This search asks at which biaxial strain in the (0001) plane Si6SnC7 (R3m) reaches a minimum direct gap of 2.14 eV, within 0.01 eV. VASP 6.6.1 with PBEsol supplies the values. The available runs use -2, -1, 0, +1 and +2 %, and nothing lies in between.

The search begins at 0 %, which gives 2.21 eV. We need a second point, because the value is too high and one run does not show the way. At +2 % we get 2.32 eV. A linear estimate gives about −1.3 %. Since −1 % is the nearest available setting, we run it and get 2.14 eV. The result falls within the tolerance, which completes the search.